Calculations with MACE-MPA-0 in MACE 0.3.16 determine which strain along [010] under uniaxial stress brings the volume per atom of Ga6InSb7 (Imm2) to 30.54 Å³, within 0.02 Å³. The settings at which a run can be performed are -0.75, 0, +0.75 and +1.5 %, and no intermediate values are available.

Run 1 is made at 0 %. Result: 30.66 Å³.

So far the result is too high. It is known that stretching a crystal usually gives it more volume. The next setting is therefore -0.75 %, and it yields 30.55 Å³. This meets the target of 30.54 Å³ within the tolerance, and the search is complete after two runs.